We want to find the share of N replaced by P at which HfTiN2 (P4/mmm) has a lattice parameter c of 4.535 Å, give or take 0.010 Å. To find it, we run PBEsol in Quantum ESPRESSO. The set of possible runs is limited to 0, 6.25, 12.5 and 25 %.

Our first setting is 25 %, and it gives 4.605 Å. So the opening run was at the edge of the range, and it gave too high a value. There is no room to go further out, which means every remaining candidate is on one side. We take 6.25 % next and get 4.446 Å. Using a straight line through the two latest runs, we'd expect the target at about 16.7 %. We run the nearest setting, 12.5 %, and get 4.530 Å. That meets the target of 4.535 Å within the tolerance. The search took three runs in total.